Search over share of S replaced by Se for a target transverse speed of sound of PbS (rock salt)

We look for the share of S replaced by Se that brings the transverse speed of sound of PbS (rock salt) to 1.987 km/s, to within 0.010 km/s, with PBE calculations run in VASP 6.6.1. No setting other than 0, 25, 50, 75 and 100 % can be run.

We start at 25 % and obtain 1.960 km/s.

Too low. With a single point the direction is unknown, so we try 50 %, which gives 1.915 km/s.

From a straight line through the last two points, the target lies at about 10 %. At 0 %, the nearest available setting, the run gives 2.011 km/s.

No setting reaches the target 1.987 km/s within the tolerance. The target lies between the results for the neighbouring settings 0 % and 25 %, and the closer one is 0 % with 2.011 km/s. Linear interpolation puts the target at about 12 %.